We want to find the biaxial strain in the (001) plane at which Ge (diamond) has a phonon-limited hole mobility at 300 K in the strained plane of 24263.3 cm²/(V s), give or take 1000.0 cm²/(V s). To find it, we run PBEsol calculations in Quantum ESPRESSO 7.5. The mobility also draws on other calculations: HSE06 bands from VASP, and GGA electron–phonon couplings from Quantum ESPRESSO. The available settings are limited to -3.6, -2.4, -1.2 and 0 %.

The first run, at −1.2 %, gives 10123.1 cm²/(V s). That is too low, and a single run doesn't tell us which way to go, so a second run is made at −3.6 %. It gives 30241.5 cm²/(V s). A straight line through the last two runs reaches the target at about −2.9 %. The nearest setting available is −2.4 %, which gives 23637.2 cm²/(V s). This lies within the tolerance around the target of 24263.3 cm²/(V s), and the search stops after three runs.